To find which of 10 crystals of space group R3m has a transverse speed of sound of 1.39 km/s within 0.04 km/s, I calculated the transverse speed of sound for one candidate at a time with Stillinger-Weber in LAMMPS 22 Jul 2025.

The mean atomic mass of each candidate, known in advance, is listed here.

```
candidate     mean atomic mass (u)
Zn4Te3Se                      90.4
Hg5Te2Se3                    149.5
Zn3Cd2Te2Se3                  91.3
Cd3Hg2Te3Se2                 127.9
Cd2TeSe                      107.8
Zn3Hg2S5                      75.8
Hg2TeSe                      151.9
Zn2TeSe                       84.3
Zn2TeS                        72.6
Cd2Hg5Se7                    127.2
```

What helps in picking candidates is that, for crystals of space group R3m, earlier results mostly pair a higher mean atomic mass with a lower transverse speed of sound. The first candidate is Cd2Hg5Se7, and its transverse speed of sound comes out at 1.71 km/s. We are above the target, so I chose Hg5Te2Se3, which has a higher mean atomic mass (149.5 u). The calculation gives 1.41 km/s. So this crystal is the one, found after two runs.